Finding the biaxial strain in the (001) plane that gives Sr2HfSnO6 (I4/m) the mean nearest-neighbour distance we want

So, for Sr2HfSnO6 (I4/m): which biaxial strain in the (001) plane brings its mean nearest-neighbour distance to 2.1942 Å, to within 0.0020 Å? We'll work it out with PET-OMat-S, using UPET. Keep in mind that the choices are -3, -1.5, 0, +1.5 and +3 %. We can't do a run at any other setting.

Our first run is at 0 %, and it comes out at 2.1880 Å.
The value so far is too low, and we know that stretching a crystal usually moves its atoms apart. That points us to +3 %, which gives 2.2005 Å.
If you draw a straight line through the last two points, it reaches the target near +1.5 %. So we go to +1.5 %, the closest available, and get 2.1944 Å.
This is close enough to 2.1942 Å, within the tolerance, so the search is done after three runs.